To find the biaxial strain in the (100) plane that gives Ga5In2As7 (Cm) a strain normal to the plane of 1.60 % within 0.10 %, I ran r2SCAN calculations in VASP. Runs are possible only at -2.4, -1.2, +1.2 and +2.4 %.

At +1.2 %, the first run gives −0.71 %. The value so far is too low. Since a crystal that is stretched in a plane usually gets thinner across it, the next run was −1.2 %, which gave 0.75 %. The linear estimate from the last two runs is about −2.6 %. The closest setting available is −2.4 %, giving 1.55 %. That is close enough to 1.60 %, so no further runs are needed.